A step-by-step screen of crystals of three elements for a wanted elastic constant C12

In this example we have 9 crystals of three elements and want to find one whose elastic constant C12 is 62.57 GPa, within 3.00 GPa. The elastic constant C12 is calculated for one candidate at a time, using SevenNet-l3i5+D3(BJ) in SevenNet 0.13.0. The volume per atom of each candidate is already known from earlier calculations, and the table below lists it.

| candidate | structure | volume per atom (Å³) |
|---|---|---|
| Nb2Mo2O11 | R-3m | 16.038 |
| SnSeS | P3m1 | 24.466 |
| Rb3W2Cl9 | P6_3/mmc | 26.718 |
| Ga2AsP | P-4m2 | 21.375 |
| Ga3In2N5 | R3m | 13.182 |
| Zn2PI | R3m | 24.707 |
| LuScO3 | R3m | 13.062 |
| Zn3Cd2Te5 | R3m | 30.803 |
| Na5Cl4F | I4/mmm | 21.949 |

A helpful pattern comes from earlier results for crystals of three elements: when the volume per atom is larger, the elastic constant C12 is mostly lower. We use this to decide where to look.

For Ga3In2N5, the first candidate, the result is 105.79 GPa.

This is too high, so we next try a crystal with a larger volume per atom: Ga2AsP, whose volume per atom is 21.375 Å³. It gives 31.32 GPa.

A linear estimate from the last two results gives a volume per atom of about 17.937 Å³. The closest remaining candidate is Nb2Mo2O11, at 16.038 Å³. The result is 61.83 GPa.

That is close enough to 62.57 GPa, which makes this crystal the one we wanted. We needed three runs to find it.